Strain along [010] under uniaxial stress and the minimum direct gap of Si2N2O (Cmc2_1): locating a target value

Find the strain along [010] under uniaxial stress for which the minimum direct gap of Si2N2O (Cmc2_1) equals 5.05 eV, within 0.01 eV. The calculations use PBE and run in SIESTA 5.4.2. Only the following settings can be computed: 0, +1, +2 and +3 %.

We start at 0 %. The result is 5.11 eV. Since the first run sits at the end of the range and gives a value that is too high, only one direction is open. We try +2 %. This gives 5.05 eV. The target of 5.05 eV is reached within the tolerance. The search ends after two runs.